Among 13 crystals that contain gallium, we search for a band gap of 4.2 eV, with a tolerance of 0.2 eV. The band gap is calculated for one candidate after another, with PBEsol in ABINIT. The mean atomic mass of each candidate is already known. It is listed below.

| candidate | structure | mean atomic mass (u) |
|---|---|---|
| Ga4SbN3 | P6_3mc | 55 |
| ScGaN2 | P2/m | 36 |
| Ga2B3P5 | Imm2 | 33 |
| Ga4AsN3 | R3m | 49 |
| Al2GaInO6 | Pm | 33 |
| Al3Ga2InN6 | P3m1 | 35 |
| Sc3GaO6 | R3 | 30 |
| Ga2In4Sb3P3 | P3m1 | 88 |
| Y3GaO6 | R3 | 43 |
| Ga4SbAs2P3 | Cm | 64 |
| Ga2CdO4 | spinel | 45 |
| MgGaInO4 | Imma | 39 |
| YGa2InN4 | R3m | 50 |

The choice was guided by earlier results for crystals that contain gallium. In that group, those with a higher mean atomic mass mostly have a smaller band gap.

For Ga2B3P5, the first candidate, we get 0.3 eV. The result is below the target. The next candidate should have a lower mean atomic mass. We choose Sc3GaO6, at 30 u. It gives 4.3 eV. It meets the target within the tolerance. The search needed two runs to find this crystal.